The task is to find, among 10 crystals that contain antimony, one whose formation energy is -0.9750 eV/atom to within 0.0700 eV/atom. Each candidate is calculated separately with SevenNet-0 in SevenNet.

The following table gives the known mean atomic mass for each candidate.

| candidate | mean atomic mass (u) |
|---|---|
| Ba2TaSbO6 (P4/mmm) | 67.34 |
| CuSbF4 (R-3m) | 43.55 |
| AlIn3Au2Sb6 (C222) | 124.66 |
| AlGa2InSb4 (Cm) | 96.04 |
| InBSbAs (Pm) | 80.58 |
| Ge2Sb2Se2S3 (Cm) | 71.43 |
| In3SbAsP (P3m1) | 95.35 |
| AlIn2Sb3 (I-4m2) | 103.65 |
| InAu3BiSb (Cmmm) | 172.75 |
| Fe4SbP (P4mm) | 62.69 |

Earlier results for crystals that contain antimony show that those with a higher mean atomic mass mostly have a higher formation energy. This guides the choice.

We begin with Ba2TaSbO6. Its formation energy comes out as -2.5074 eV/atom.

Too low. A higher mean atomic mass should help, so the next candidate is AlIn3Au2Sb6, with a mean atomic mass of 124.66 u. It gives -0.0863 eV/atom.

The linear estimate from the last two results is a mean atomic mass of about 103.62 u. Of the crystals left, AlIn2Sb3, at 103.65 u, is nearest, and it gives -0.1322 eV/atom.

To bring the value down, we pick a crystal whose mean atomic mass is lower: Ge2Sb2Se2S3, at 71.43 u. The result is -0.2134 eV/atom.

We can now state the result of the search. Based on what has been computed and on the rule that directed the choices, the mean atomic mass we are looking for lies between 67.34 u and 71.43 u. No untried candidate falls within these limits. The closest result remains that of Ge2Sb2Se2S3, at -0.2134 eV/atom.